The shear strain between [11-20] and [1-100] is varied until the band gap of RbLuSe2 (R-3m) lies within 0.009 eV of 3.019 eV. The band gap is obtained with mBJ in VASP 6.6.1. Before these calculations, the structures were relaxed with PBE. Only the settings 0, +2.25, +4.5 and +6.75 % are available for calculation.

A first calculation at 0 % gives 3.194 eV.
At the starting setting, which lies at one end of the range, the value came out too high. All remaining candidates lie on one side of this setting. Of these, +4.5 % was run next. Its result is 3.085 eV.
From a straight line through the last two results, the target lies at about +7.2 %. The next run is at +6.75 % and gives 3.023 eV.
This result matches the target of 3.019 eV within the tolerance. The search ends here, after three runs.